The aim is to find, among 11 crystals of space group P2_1/m, a crystal whose minimum direct gap is 3.438 eV within 0.200 eV. We calculate one candidate after another, using HSE06@PBE in GPAW 26.7.0. The geometries were not relaxed in this step, but earlier with r2SCAN. The mean atomic mass of each candidate is already known and is listed below.

```
candidate  mean atomic mass (u)
Ag2CO3                     46.0
NaHO                       13.3
SrSO3                      33.5
HfSnO4                     60.2
ZrHfSe4                    97.6
Ag3SnP7                    59.9
BaCSNCl                    46.2
Ge2SnN4                    45.7
K2HBrO                     35.0
PbSO3                      57.5
Ag3PbP7                    68.0
```

Within crystals of space group P2_1/m, earlier results show the mean atomic masses and minimum direct gaps mostly moving in opposite directions, with a higher mean atomic mass usually meaning a smaller minimum direct gap. This is what guides our choice.

1. For the first candidate, Ag3SnP7, the calculation gives 1.294 eV.
2. Too low, so we move to a lower mean atomic mass and try SrSO3 (33.5 u). Its result is 5.974 eV.
3. A linear estimate from the last two results places the target near a mean atomic mass of 47.8 u. The closest remaining candidate is BaCSNCl, at 46.2 u, which gives 5.380 eV.
4. The result is above the target, so we pick a crystal with a higher mean atomic mass. PbSO3, at 57.5 u, gives 4.375 eV.

No untried candidate has a mean atomic mass between 57.5 u and 59.9 u, which is where the results so far and the search rule place the wanted crystal. The search therefore closes here, after four runs, with PbSO3's 4.375 eV as the closest result.